Finding the right strain along [001] under uniaxial stress for a target volume per atom of Li4SiGeO6 (Cm)

Using PET-OMat-S in UPET, we search for the strain along [001] under uniaxial stress that gives Li4SiGeO6 (Cm) a volume per atom of 10.423 Å³, within a tolerance of 0.010 Å³. Only the settings -2.4, -1.2, 0, +1.2 and +2.4 % can actually be computed here.

Our first calculation is at 0 %, and it gives 10.541 Å³.

The current value is too high. From physics, stretching a crystal usually gives it more volume, so the search moves on to -2.4 %. The result is 10.424 Å³. That meets the target, so we stop after two runs.